Which of 11 crystals that contain scandium has a formation energy of −2.521 eV/atom, to within 0.090 eV/atom, is determined by calculating one candidate after another with PBE in GPAW.

For each candidate, the mean nearest-neighbour distance has been obtained in earlier calculations. These values are collected in the table below.

| candidate | structure | mean nearest-neighbour distance (Å) |
|---|---|---|
| Sc2AlInN4 | Cmmm | 2.18 |
| LuScAsP | I-4m2 | 2.72 |
| YSc3Al2N6 | Cm | 2.07 |
| BaSc2SnO6 | R32 | 2.06 |
| ScTaPb2O6 | Pmm2 | 2.06 |
| Sc2GeTe4 | Cmme | 2.92 |
| ScInSnC2 | P-4m2 | 2.43 |
| Sc2NbCoO6 | C2/m | 2.00 |
| Sc2Ta2Al3GaSi4 | C2 | 2.68 |
| Sc2AlInN4 | P4/mmm | 2.12 |
| ScInN2 | P-4m2 | 2.13 |

For crystals that contain scandium, a larger mean nearest-neighbour distance has been found in earlier results to go mostly with a higher formation energy, and the selection was guided accordingly.

A first calculation is performed for Sc2AlInN4 (Cmmm) and yields a formation energy of −1.054 eV/atom. Since the value is too high, the search moves to a smaller mean nearest-neighbour distance. For Sc2NbCoO6, with 2.00 Å, −2.569 eV/atom is obtained. This is within the tolerance of the target, −2.521 eV/atom, and this crystal is therefore identified as the one sought. The search ended after two runs.